At what biaxial strain in the (0001) plane does the density of MgZn2CdO4 (P3m1) come to 5.09 g/cm³, within 0.01 g/cm³? I answered this with PBE calculations in VASP 6.6.1. The calculations were limited to the settings 0, +0.75, +1.5 and +2.25 %. Any answer therefore refers to one of these values rather than to a point in between.

At 0 %, the first calculation gives 5.13 g/cm³. It is known that stretching a crystal usually lowers its density. As the result up to this point was too high, this pointed towards +1.5 %, which gave 5.05 g/cm³.

A linear estimate based on the last two runs gives about +0.75 %. The nearest available setting is +0.75 %, and there the result is 5.09 g/cm³. Since this is within the tolerance, the search stopped at this point, having taken three runs.